# Search for a target maximum zone-centre phonon frequency without LO shift among crystals of space group P-31m that contain oxygen

We search 8 crystals of space group P-31m that contain oxygen for a maximum zone-centre phonon frequency without LO shift of 664.74 cm⁻¹, allowing a tolerance of 0.60 cm⁻¹. Each candidate is treated individually with the unnamed code at the r2SCAN level. Earlier calculations provide the mean nearest-neighbour distance for every candidate, as summarised in the following table.

```
candidate,mean nearest-neighbour distance (Å)
SrRu2O6,1.996
PbSb2O6,2.061
BaSb2O6,2.077
Mn2ZnO6,1.878
CaSb2O6,2.039
CaCo2O6,1.878
SrSb2O6,2.057
SrBi2O6,2.163
```

The choice of the next candidate is informed by earlier results for crystals of space group P-31m that contain oxygen, in which the maximum zone-centre phonon frequency without LO shift tends to be lower where the mean nearest-neighbour distance is larger. Calculation of the maximum zone-centre phonon frequency without LO shift of BaSb2O6, the first candidate, gives 660.58 cm⁻¹. This result is too low, so a crystal with a smaller mean nearest-neighbour distance is chosen next: PbSb2O6, with a mean nearest-neighbour distance of 2.061 Å. It gives 658.66 cm⁻¹. For PbSb2O6, the value departed from the target against expectation, so the mean nearest-neighbour distance alone does not determine the outcome. The search proceeds nonetheless. With the result too low, CaSb2O6 is selected for its smaller mean nearest-neighbour distance (2.039 Å). Its calculated value is 664.98 cm⁻¹. This crystal is therefore the one sought, and the search ends after three runs.